Question: which of these 8 crystals that contain nitrogen reaches a band gap of 5.0 eV, within 0.1 eV? I answer it by calculating candidates one by one with WC in FLEUR MaX-R8.1. Before these calculations, I relaxed the crystal structures with PBE. Known in advance is the mean atomic mass of each candidate, as follows.

```
candidate  structure  mean atomic mass (u)
Sc2GaN3       I4/mmm                 33.61
Si3Ge3N8        R-3m                 29.59
Al2GaInN4       P3m1                 36.82
ZrHfN2         P-6m2                 74.43
ScTaN2      P6_3/mmc                 63.48
BN          wurtzite                 12.41
TiCrN2        P4/mmm                 31.97
Ti4NbN5         C2/m                 35.44
```

I choose using a trend from earlier results for crystals that contain nitrogen: where the mean atomic mass is higher, the band gap is mostly smaller.

For Al2GaInN4, my first candidate, I obtain 1.0 eV. To bring the value up I need a lower mean atomic mass, so I calculate BN (12.41 u) and find 5.0 eV. This is the crystal I was looking for, found after two runs.